A target ionisation energy and where to find it among films that contain oxygen

The task is to find, among 12 films that contain oxygen, one with an ionisation energy of 6.0 eV (within 0.1 eV). Candidates are calculated one by one using PBE+D3 in CP2K 2026.2. Relaxation of the structures was done separately, with PBEsol. We have the band gap for all candidates from earlier calculations. They are listed here.

```
candidate      crystal structure    film  band gap (eV)
BaPbO3(100)               I4/mcm   9.0 Å           0.29
LaBiSe2O(100)             P4/nmm   8.2 Å           0.73
Si2As2O(010)              Cmc2_1  12.6 Å           0.54
CdO(11-20)              wurtzite   5.5 Å           0.92
GeO2(0001)                P3_221   5.7 Å           1.90
Cd2SnO4(010)                Pbam  14.9 Å           0.58
SnO2(010)                   Pbca  14.5 Å           1.32
SiGeO4(010)                 Cmmm  15.3 Å           2.28
MgZnO2(010)                   Cm   6.5 Å           2.10
Cu2O(111)                  Pn-3m   4.9 Å           0.78
GeSnO4(010)                 Cmmm  13.1 Å           0.97
Al2O3(0001)                 R-3c   6.5 Å           5.20
```

For films that contain oxygen, the band gap and the ionisation energy have mostly risen together in earlier results. So we pick candidates with that in mind. We start with SnO2(010) and get 8.2 eV. That is above the target. A crystal with a smaller band gap should help, so BaPbO3(100) (0.29 eV) is next, giving 6.0 eV. This is the crystal we were looking for, so the search stops here.